Calculations with VASP at the PBEsol level are employed to determine the biaxial strain in the (001) plane at which the volume per atom of BaNb2PbO6 (P4mm) equals 13.64 Å³ within 0.03 Å³. It should be kept in mind that the available settings are limited to -1, 0, +1 and +2 %.

The search begins at 0 %, where the result is 13.42 Å³. The result so far was too low, and since stretching a crystal usually gives it more volume, the next run used +2 %, which gave 13.83 Å³. A linear estimate based on the two latest runs gives roughly +1.1 %, and the calculation at the closest available setting, +1 %, returns 13.62 Å³. This value is within the tolerance of the target, so no further runs were needed, and the search was complete after three runs.